Among 9 crystals of space group Imm2, we look for a density of states near the Fermi level of 0.170 states/eV per atom with a tolerance of 0.040 states/eV per atom. The density of states near the Fermi level of each candidate is calculated with PW91 in FLEUR MaX-R8.1, one at a time. Before these calculations, the structures had been relaxed with PBEsol, which is a different method.

The table below lists the mean atomic mass of each candidate, which is already known.

| candidate | mean atomic mass (u) |
|---|---|
| PtRu3 | 124.6 |
| PtIr3 | 192.9 |
| GePb3C2 | 119.7 |
| Nb2PbS | 106.3 |
| Si3GeC2 | 30.2 |
| Nb2SnS | 84.1 |
| CoNiCu | 60.4 |
| ZrHf2Ti2N5 | 61.4 |
| SrLaBi | 145.2 |

The choice is guided by earlier results for crystals of space group Imm2. In these, the crystals with a higher mean atomic mass mostly also have a higher density of states near the Fermi level.

1. Candidate 1 is ZrHf2Ti2N5, with a calculated density of states near the Fermi level of 0.351 states/eV per atom.
2. The value exceeds the target, so a crystal with a lower mean atomic mass comes next. For Si3GeC2, with 30.2 u, the result is 0.135 states/eV per atom.

The value is within the tolerance. This crystal is therefore the one sought, and the search ends after two runs.